### Finding a set Young's modulus among crystals that contain phosphorus

This entry searches 10 crystals that contain phosphorus for one with a Young's modulus of 261 GPa, within 4 GPa. Candidates are calculated one by one with PBEsol in SIESTA.

The table below gives the mean nearest-neighbour distance of every candidate. These values come from earlier calculations.

```
candidate	structure	mean nearest-neighbour distance (Å)
Na3PSe4	I-43m	2.5279
AlPS4	I-4	2.1101
NiP2	Pa-3	2.2205
Ca2PCl	R-3m	2.8530
RbBa2PCl2	P-6m2	3.2024
AlIn2P3	I-4m2	2.4739
Al3AsP2	P3m1	2.3926
MgGeP2	I-42d	2.4000
Li2InPTe	P4/mmm	2.5974
Al2GaP3	I-4m2	2.3749
```

For crystals that contain phosphorus, earlier results indicate that the Young's modulus is mostly lower where the mean nearest-neighbour distance is larger. The search uses this to decide which candidate to try.

Li2InPTe is calculated first. It gives 51 GPa.

The result is below the target. NiP2 has a smaller mean nearest-neighbour distance (2.2205 Å) and is tried next. It gives 263 GPa.

That matches 261 GPa. Search done after two runs.